## Screening crystals that contain gallium for a wanted shear modulus

The question here is which of 9 crystals that contain gallium has a shear modulus of 46.00 GPa, within 3.00 GPa. We calculate the shear modulus for one candidate at a time with PET-OMAD-S in UPET 0.3.1. From previous calculations, we already know the formation energy of every candidate. They are listed below.

```
candidate,structure,formation energy (eV/atom)
AlGa6As5N2,Cm,-0.2627
Al4Ga3In3Sb10,Pm,-0.0970
Sc3GaInN5,Imm2,-1.2166
Ca2GaSb,Amm2,-0.7440
ScAlGaN3,I4mm,-1.1385
AlGa7Sb2As6,R3,-0.1555
ScGa5N6,Cm,-0.7728
ZnAlGaSe4,I-4,-0.7043
Ga3In3Sb2AsP3,Cm,-0.1653
```

Among crystals that contain gallium, a higher formation energy has mostly gone together with a lower shear modulus in earlier results, which helps guide the choice here.

1. We start with ScAlGaN3, which gives 149.01 GPa.
2. That is too high, so we pick a crystal with a higher formation energy next: AlGa7Sb2As6, whose formation energy is -0.1555 eV/atom. It gives 32.40 GPa.
3. Drawing a straight line through the last two points, the target should be near a formation energy of -0.2701 eV/atom. We take AlGa6As5N2 (-0.2627 eV/atom), the nearest one left, and get 46.56 GPa.

This crystal meets the target of 46.00 GPa within the tolerance, and the search ends.